**Reaching a target elastic constant C44 in Na2O (antifluorite) by varying the pressure**

The question: at which pressure does the elastic constant C44 of Na2O (antifluorite) reach 26 GPa, within 1 GPa? Calculations with PBEsol in Quantum ESPRESSO 7.5 answer it. Runs are available only at 0, 2.5, 5 and 7.5 GPa.

First run: at 2.5 GPa, the result is 29 GPa.

The value lies above the target. One point does not fix the direction. So we try 7.5 GPa next, which gives 34 GPa.

A linear estimate from the last two runs points to about -0.5 GPa. The closest setting we can use is 0 GPa. The result there is 26 GPa.

That result is close enough to the target of 26 GPa. The search stops here.